A crystal with the wanted density among crystals that contain hafnium

We search 11 crystals that contain hafnium for one with a density of 11.31 g/cm³, give or take 0.20 g/cm³, running r2SCAN in VASP for one candidate at a time. Known beforehand for all candidates, the mean atomic mass is:

| candidate | mean atomic mass (u) |
|---|---|
| HfNi2Si2 (I4/mmm) | 70.4 |
| Hf2S (P6_3/mmc) | 129.7 |
| ZrHfSe4 (Pmmn) | 97.6 |
| HfCl2 (fluorite) | 83.1 |
| Zr2HfTiO8 (Cmm2) | 44.7 |
| LiHf2BiO6 (Fm-3m) | 66.9 |
| HfTiCN (R3m) | 63.1 |
| Zr3Hf4N7 (R-3m) | 77.5 |
| Hf2NbN3 (Cmcm) | 82.0 |
| Hf2Co (I4/mcm) | 138.6 |
| HfGeO4 (Cmmm) | 52.5 |

Within crystals that contain hafnium, earlier results show that a higher mean atomic mass mostly means a higher density. The search relies on this rule for these crystals only.

Starting candidate HfNi2Si2. Result: 8.79 g/cm³.

We need a higher value and turn to ZrHfSe4, with a higher mean atomic mass of 97.6 u. It returns 6.79 g/cm³.

ZrHfSe4 goes the wrong way despite its mean atomic mass. The mean atomic mass alone does not decide the outcome, and the search goes on. We need a higher value and turn to Hf2Co, with a higher mean atomic mass of 138.6 u. It returns 13.02 g/cm³.

A straight line through the last two results puts the target at a mean atomic mass of about 127.3 u. Of the candidates left, Hf2S comes nearest (129.7 u) and gives 11.19 g/cm³.

That settles it. This crystal is the one sought, found after four runs.